Selecting from crystals that contain nickel by mean nearest-neighbour distance

Among 13 crystals that contain nickel, which has a mean nearest-neighbour distance of 2.294 Å, within 0.020 Å? We calculate the mean nearest-neighbour distance for one candidate after another with LDA in CP2K.

The table lists the known mean atomic mass of every candidate.

```
candidate    structure  mean atomic mass (u)
CoNiSbI           P3m1                  91.6
NiO               R-3m                  37.3
NiSi3P4          I-42m                  33.4
LaNi5           P6/mmm                  72.1
AlGaNi12Si2     I4/mmm                  53.6
Al8CoNi3          C2/m                  37.6
CoNi3Si8          R-3m                  38.3
Ni3P3TeCl3          R3                  50.3
YNi2Si2         I4/mmm                  52.5
Ni4Si3Ge          Amm2                  49.0
MgNi3B           Pm-3m                  42.2
ZnNi2Ge        Heusler                  63.8
Ni2B            I4/mcm                  42.7
```

For crystals that contain nickel, earlier results indicate that the mean nearest-neighbour distance is mostly larger where the mean atomic mass is higher. The choice of candidates follows this trend. For YNi2Si2, the first candidate, the calculation gives 2.401 Å. The result exceeds the target. We therefore choose MgNi3B, whose mean atomic mass is lower (42.2 u), and obtain 2.045 Å. A linear estimate based on the last two runs points to a mean atomic mass of about 49.4 u. Ni4Si3Ge, at 49.0 u, is the nearest remaining choice and gives 2.298 Å. Since this agrees with the target 2.294 Å, the crystal sought has been found.